The maximum zone-centre phonon frequency without LO shift of crystals that contain fluorine and a search for a chosen value

Here we search 10 crystals that contain fluorine for one whose maximum zone-centre phonon frequency without LO shift comes to 482.43 cm⁻¹ within 10.00 cm⁻¹. Calculations with PBEsol in SIESTA 5.4.2 are run for one candidate at a time.

We begin with what earlier calculations tell us: the bulk modulus of every candidate, shown in the table below.

```
candidate	structure	bulk modulus (GPa)
BaSrF4	R-3m	70.0
La2Br3F3	P-6	59.3
MgZnNF	P-6m2	122.8
LiLuF4	P2/c	91.7
K2PdF6	Fm-3m	20.8
CdSnF4	R-3m	95.2
ScH2F	P4/mmm	59.1
KNaGeF6	F-43m	36.6
CuGePF	P4/mmm	95.5
TlAgGeF6	F-43m	42.2
```

To choose among the candidates, we relied on a trend seen in earlier results for crystals that contain fluorine: a higher bulk modulus mostly goes with a lower maximum zone-centre phonon frequency without LO shift. Our first choice is MgZnNF, with a calculated maximum zone-centre phonon frequency without LO shift of 445.41 cm⁻¹. We need to bring the value up, so the next crystal should have a lower bulk modulus. We pick CuGePF (95.5 GPa) and get 405.09 cm⁻¹. With CuGePF, the value went the wrong way, contrary to what the rule of thumb suggests. Evidently the bulk modulus alone does not decide the outcome. We carry on. We need to bring the value up, so the next crystal should have a lower bulk modulus. We pick LiLuF4 (91.7 GPa) and get 478.07 cm⁻¹. This crystal is therefore the one we set out to find, with 482.43 cm⁻¹ as the target, and no further candidates needed checking.